At which pressure does AlH3 (R-3c) attain an elastic constant C33 of 163.95 GPa, within 2.00 GPa? The question was addressed by a series of LDA calculations in VASP. Runs can be carried out at 0, 1.5, 3, 4.5 and 6 GPa and at no other settings.

The search was started at 1.5 GPa, where a value of 139.50 GPa was obtained.
The value falls short of the target, and with a single point the direction of change is unknown. A second calculation at 0 GPa gave 129.72 GPa.
This moved away from the target. The direction was therefore reversed, and 3 GPa gave 148.34 GPa.
A straight line through the last two runs reaches the target at about 5.5 GPa. The nearest available setting, 6 GPa, gave 164.32 GPa.
The required value of 163.95 GPa is reproduced within the tolerance. No further settings were tried.

The runs are summarised below in chronological order.

<table>
<tr><th>pressure (GPa)</th><th>C33 (GPa)</th></tr>
<tr><td>1.5</td><td>139.50</td></tr>
<tr><td>0</td><td>129.72</td></tr>
<tr><td>3</td><td>148.34</td></tr>
<tr><td>6</td><td>164.32</td></tr>
</table>